Target: a static permittivity of 29.68 for ZrSi2N4 (R3m), within 0.20. Setting: biaxial strain in the (0001) plane. Method: PBEsol in the unnamed plane-wave code. Runs can be done only at 0, +1.2, +2.4 and +3.6 %, and at no other settings.

The first run, at +1.2 %, gives 29.14.

The value is too low so far. One run is not enough to tell which direction helps, so we try +2.4 % next, which gives 26.64.

That step went the wrong way. At 0 %, on the other side, the result is 30.02.

The search ends without a match. The target of 29.68 falls between the results for the neighbouring settings 0 % and +1.2 %, and both miss the tolerance. 0 % comes closest with 30.02. Interpolating linearly puts the target at roughly +0.5 %.

The table below lists every run described above, in the order in which it was made.

\begin{tabular}{lr}
\hline
strain (\%) & static relative permittivity \\
\hline
1.2 & 29.14 \\
2.4 & 26.64 \\
0 & 30.02 \\
\hline
\end{tabular}